We search 11 films that contain zinc for a work function of 3.485 eV, allowing a tolerance of 0.090 eV. Each candidate is treated individually with the unnamed code at the r2SCAN level.

Earlier calculations provide the mean nearest-neighbour distance for every candidate, as summarised in the following table.

```
candidate            crystal structure                     film  mean nearest-neighbour distance (Å)
Mg2ZnAg(110)                   Heusler                    9.4 Å                                2.836
Zn2InTe3(001)                        –   9 Å, Zn at the surface                                2.817
Y2ZnPt(110)                     P4/mmm                   12.6 Å                                2.943
Mg3ZnIn2(010)                    P-62m                    5.0 Å                                2.939
Hf4ZnCuPt2(110)                      –   9 Å, Zn at the surface                                2.766
LaMg2Zn2(100)                   I4/mmm                    4.3 Å                                2.718
ZnCdO2(010)                     Pmn2_1                   18.3 Å                                1.992
ZnCuAgPt(110)                        –   9 Å, Ag at the surface                                2.596
Sr5Zn2Al3Ge5(11-20)                  –  11 Å, Zn at the surface                                2.701
Mg3Zn2O5(100)                     C2/m                    4.3 Å                                1.880
MgZnO2(100)                       Cmmm                   11.6 Å                                1.912
```

As earlier results for films that contain zinc show, candidates whose mean nearest-neighbour distance is larger usually have a work function that is smaller. The search is steered by this trend. Calculation of the work function of Mg3ZnIn2(010), the first candidate, gives 4.072 eV. The value lies above the target. The next candidate, Y2ZnPt(110), has a larger mean nearest-neighbour distance of 2.943 Å and gives 3.440 eV. Accordingly, this is the crystal in question, and the search ends here.